Searching crystals that contain yttrium for a wanted value of mean nearest-neighbour distance

Using r2SCAN+SOC in the unnamed plane-wave code, we calculated the mean nearest-neighbour distance of one candidate at a time, looking among 14 crystals that contain yttrium for a value of 2.1263 Å within 0.0400 Å.

The table below listed the candidates with their mean atomic mass, which was known before the search began.

| candidate | mean atomic mass (u) |
|---|---|
| Cs2YInBr6 (Fm-3m) | 95 |
| YHfN2 (R-3m) | 74 |
| Y3Mg2In (P-3m1) | 72 |
| Y2InPb5 (I4/mmm) | 166 |
| YN (P6_3/mmc) | 51 |
| Y3Sb2S (P-3m1) | 90 |
| Y3Mg2Zn (P-3m1) | 63 |
| YHfC2 (R-3m) | 73 |
| YCu2Si2 (I4/mmm) | 54 |
| YInF6 (P4/mmm) | 40 |
| Y2Ga8Co (P4/mmm) | 72 |
| YPtSb (half-Heusler) | 135 |
| KYF4 (R-3m) | 34 |
| YScSb (P4/nmm) | 85 |

The choice was guided by earlier results for crystals that contain yttrium: among them, a higher mean atomic mass mostly came with a larger mean nearest-neighbour distance. The search started with YPtSb. Its mean nearest-neighbour distance was 2.8489 Å. The last value exceeded the target, so YHfC2, with its lower mean atomic mass of 73 u, was calculated next, giving 2.3822 Å. Treating the last two results as lying on a straight line suggested a mean atomic mass of about 39 u, so YInF6, with 40 u, was calculated next, yielding 2.0990 Å. With the value inside the tolerance around the target of 2.1263 Å, this crystal was the answer, found after three runs.